Using PET-OMat-S in UPET, we vary the biaxial strain in the (001) plane for RuWO4 (P-42_1m) until its mean nearest-neighbour distance comes to 1.9885 Å, within 0.0010 Å. We can run the calculations at 0, +1, +2 and +3 %, and at no other settings.

Starting at 0 %, we get 1.9832 Å.

So far the result is too low, and stretching a crystal usually moves its atoms apart. That points to +1 % as the next setting. It gives 1.9888 Å.

This meets the target of 1.9885 Å within the tolerance, so no further runs are needed. In total the search took two runs.